# Selection of a crystal with a given substitution energy from a set of point defects in crystals that contain aluminium

A substitution energy of 2.8 eV, within 0.1 eV, is sought among 10 point defects in crystals that contain aluminium. For this purpose, the candidates are calculated individually with SevenNet 0.13.0 at the SevenNet-l3i5 level.

The change in volume per atom of each candidate, known from earlier calculations, is listed in the following table.

```
candidate   crystal structure                                                                defect  change in volume (%)
AlGa2In3N6                 Cm                                             C-doped, cell of 36 atoms                   0.5
AlCu                  WC type                                            Si-doped, cell of 36 atoms                  −0.4
GaAlP2                    R3m  Se-doped, +4.5% biaxial strain in the (0001) plane, cell of 28 atoms                   0.4
Zn3Al2SnO8                 Cm                                            Ga-doped, cell of 28 atoms                   1.2
Al4Ga2As5P               P3m1                                            Si-doped, cell of 36 atoms                   0.2
AlAgTe2                 I-42d                                             S-doped, cell of 32 atoms                  −2.3
AlInSbP                    Cm                                            Si-doped, cell of 24 atoms                  −0.4
AlInCu2S4                 I-4                                            Pb-doped, cell of 32 atoms                   4.9
Al2AsP                    R3m                                             S-doped, cell of 28 atoms                   0.2
YScAlInO6                  R3                                            Sn-doped, cell of 40 atoms                   3.1
```

In earlier results for point defects in crystals that contain aluminium, the change in volume per atom and the substitution energy mostly increase together. This relation, limited to point defects in crystals that contain aluminium, served as a guide in the search.

A first calculation is performed for Si-doped AlInSbP and yields a substitution energy of 1.2 eV. This result is too low, so a crystal with a larger change in volume per atom is taken next: C-doped AlGa2In3N6, with a change in volume per atom of 0.5 %. It gives 2.6 eV. With the result below the target, Sn-doped YScAlInO6 is selected next for its larger change in volume per atom of 3.1 %. This yields 4.4 eV. A straight line through the last two results places the target at a change in volume per atom of about 0.8 %. Of the remaining candidates, Ga-doped Zn3Al2SnO8 (1.2 %) comes closest and gives 2.8 eV. This is within the tolerance of the target, 2.8 eV, and this crystal is therefore identified as the one sought. The search ended after four runs.